At which number of layers does the band gap of MoSe2 (P6_3/mmc) come to 0.997 eV, within 0.020 eV? We determine this with WC in PySCF. The calculations start from crystal structures relaxed with rVV10. Only the settings 1, 2, 3 and 4 layers are open to calculation.

The search begins at 2 layers, where the result is 1.137 eV. This lies above the target, and a single run does not show which way to go, so we make a second run at 1 layer, which gives 1.410 eV. This moves away from the target, so the next run lies on the other side, at 3 layers. It gives 0.984 eV. The value falls within the tolerance, and the search concludes here.